Finding the biaxial strain in the (100) plane that gives Hf2TiSnS8 (Cm) the wanted strain normal to the plane

This entry searches for the biaxial strain in the (100) plane at which the strain normal to the plane of Hf2TiSnS8 (Cm) is 1.459 %, allowing 0.200 %. PBE+D3(BJ) calculations in VASP supply the values. The calculations can be set up at -3, -1.5, +1.5 and +3 %, and at no other settings.

Starting at -1.5 %, the calculation gives 0.776 %. So far the result is too low. It is known that a crystal that is stretched in a plane usually gets thinner across it. That points to -3 % as the next setting, and it gives 1.492 %.

With this result inside the tolerance, the search is complete after two runs. By interpolation, the value would be exactly 1.459 % near -2.93 %.